We want a minimum direct gap of 4.116 eV for ZrHf3O8 (Cmmm), within 0.008 eV. The setting to change is the pressure. All runs are r2SCAN calculations in GPAW. We can only run the calculation at 0, 5, 10 and 15 GPa. No other settings are available.

We start at 5 GPa. The result is 4.059 eV. This lies below the target. A second run at 15 GPa shows the direction. It gives 4.159 eV. The linear estimate from the last two runs is about 10.7 GPa. The closest setting we can use is 10 GPa. There the result is 4.111 eV. It is within the tolerance. So three runs were enough to reach the target.